The aim was to find the thickness of a film with (11-20) faces at which InN (wurtzite) has a mean nearest-neighbour distance of 2.093 Å, to within 0.002 Å, using r2SCAN calculations in the unnamed plane-wave code. Calculations are available only at 3.6, 5.4, 7.2 and 9 Å, so the answer is limited to these settings.

At 7.2 Å, the starting point, the result is 2.100 Å.

The value is above the target, but a single run gives no direction, so we tried 3.6 Å next and obtained 2.054 Å.

With the target between the values at 3.6 Å and 7.2 Å, we tried 5.4 Å, between the two, which yields 2.094 Å.

That is close enough to the target, 2.093 Å, and the search stops here after three runs.

Taken together, the runs described above are shown in the table below in the sequence in which they were done.

```
thickness (Å)  mean nearest-neighbour distance (Å)
7.2                                          2.100
3.6                                          2.054
5.4                                          2.094
```